Among crystals that contain calcium, a crystal with a given reflectance at 589 nm

Here 9 crystals that contain calcium are searched for a reflectance at 589 nm of 60.82 %, within 1.00 %, with one candidate at a time calculated by PBEsol in VASP 6.6.1. Earlier calculations provide the band gap for every candidate, as collected in the following table.

```
candidate,structure,band gap (eV)
CaMoO3,I4/mcm,0.00
CaW2O6,P-31m,0.00
Ca4H7F,P-43m,0.85
CaHF,P4/nmm,2.44
CaTiO3,cubic perovskite,1.86
Ca3SnO,Pm-3m,0.00
CaHF,half-Heusler,4.53
Ca2Ag3AuSi2S8,P2,1.10
CaAgAuSiS4,C2,0.52
```

Earlier results for crystals that contain calcium show that those with a larger band gap mostly have a lower reflectance at 589 nm, which guides the choice among these candidates. The first candidate is Ca4H7F, and its reflectance at 589 nm comes out as 12.47 %. Too low a result calls for a smaller band gap, and CaMoO3, with 0.00 eV, gives 60.47 %. Since this is within the tolerance of the target value, this crystal is the one that was looked for, found after two runs.